Search for the biaxial strain in the (0001) plane that brings the density of NbSe2 (R3m) to 7.135 g/cm³, within 0.030 g/cm³, using PBE+D3(BJ) calculations in VASP. The available settings are -4.5, -3, -1.5 and 0 %. No runs are possible between or beyond them.

Run 1, at -1.5 %, gives 6.795 g/cm³. -3 % next, because the value is too low and stretching a crystal usually lowers its density. Result: 6.970 g/cm³.

A straight line through the last two runs reaches the target at about -4.4 %. Nearest available setting is -4.5 %, which gives 7.147 g/cm³. This is close enough to 7.135 g/cm³, so the search ends here, after three runs.